Share of O replaced by S as a means of fixing the lattice parameter c of LiNbO2 (P6_3/mmc)

This experiment determines, with r2SCAN in VASP 6.6.1, the share of O replaced by S at which LiNbO2 (P6_3/mmc) has a lattice parameter c within 0.050 Å of 12.817 Å. Only the settings 0, 12.5, 50, 87.5 and 100 % are available for the calculations.

The first run is made at 50 % and gives 12.611 Å. Too low. To learn which direction raises it, the next run is at 100 %, which gives 12.904 Å. Estimate (straight line through the last two runs): about 85 %. Next run at 87.5 %, nearest available. Result: 12.784 Å. The result agrees with the target of 12.817 Å to within the tolerance, so the search is complete after three runs.